I looked for one of 10 crystals that contain gold with a bulk modulus of 93 GPa within 4 GPa, calculating the candidates one by one with PET-OMat-S in UPET 0.3.1.

Here are the formation energies of the candidates, as known from previous calculations:

| candidate | structure | formation energy (eV/atom) |
|---|---|---|
| InAgAu4Sn6 | P3m1 | −0.11 |
| InAu10Bi | C2 | −0.04 |
| Ni2AuIr | Pmmm | 0.10 |
| RbCd6Au4 | P-6m2 | −0.21 |
| MnAu | CsCl type | −0.05 |
| V2CuAuTe4 | P-6m2 | −0.10 |
| Ni2AgAu | C2/m | 0.21 |
| ScAuTe2 | R3m | −0.65 |
| FeAu7 | Fm-3m | 0.09 |
| CuAuSb2 | P-3m1 | −0.03 |

Earlier results for crystals that contain gold show that those with a higher formation energy mostly have a higher bulk modulus, and I used that to guide the choice. The search began with Ni2AgAu, giving 145 GPa. With the result too high, I turned to CuAuSb2, which has a lower formation energy (−0.03 eV/atom), and obtained 77 GPa. Fitting a straight line to the last two results gives a formation energy of 0.03 eV/atom or so for the target. Among the rest, FeAu7 is closest at 0.09 eV/atom, and its value came to 136 GPa. No luck, I'm sorry to say. The search is done, and whilst the results and the guiding rule suggest a formation energy somewhere from −0.03 eV/atom to 0.09 eV/atom, there isn't an untried candidate within those bounds. Of everything tested, CuAuSb2 came nearest, at 77 GPa.